A mean nearest-neighbour distance of 2.621 Å, within 0.001 Å, was sought for Ru (hcp) by varying the pressure. All runs were performed with PBEsol in Quantum ESPRESSO. Calculations can be performed only at the following settings: 0, 1.5, 3 and 4.5 GPa.

At 0 GPa, the first calculation yielded 2.631 Å. Because pressure usually brings the atoms closer together, a value that is too high indicates on which side the next setting should lie. Accordingly, 1.5 GPa was tried, with a result of 2.628 Å. According to a straight line through the two latest results, the target lies at about 5.0 GPa. At 4.5 GPa, the nearest possible setting, 2.621 Å was obtained. With this, the target was reached to within the tolerance after three runs in total.